A step-by-step screen of crystals that contain arsenic for a wanted band gap

This search asks which of 12 crystals that contain arsenic reaches a band gap of 1.1 eV, with a tolerance of 0.1 eV. The calculations use PBEsol in VASP 6.6.1 and treat the candidates one by one. The structures used here were not relaxed with the same method but had been relaxed beforehand with PBE. The table below gives the mean atomic mass of each candidate, a value we already know before the search begins.

```
candidate      structure  mean atomic mass (u)
Cu6Hg3As4S12          R3                    67
Pd3Pb2As            R-3m                   135
NaFe2As2          I4/mmm                    57
In6Sb2As3P          P3m1                    99
BaCu2As2            C2/m                    83
GaAlAs2           Pmc2_1                    62
Al3Ga3Sb2As4          Cm                    69
Al4GaAs4P            R3m                    51
Ga3As2P               Cm                    65
Al5Ga2As6P            Cm                    54
LiGaAsCl      I2_12_12_1                    47
TaMo3As4            Fmm2                    96
```

To choose among the candidates, we rely on earlier results for crystals that contain arsenic. In those, a higher mean atomic mass has mostly been accompanied by a smaller band gap. To get started, we calculate BaCu2As2 and obtain 0.0 eV. To bring the value up toward the target, we pick a crystal with a lower mean atomic mass, namely LiGaAsCl with 47 u. It yields 1.1 eV. So this is the crystal we were looking for, with a result close enough to 1.1 eV. The search took two runs.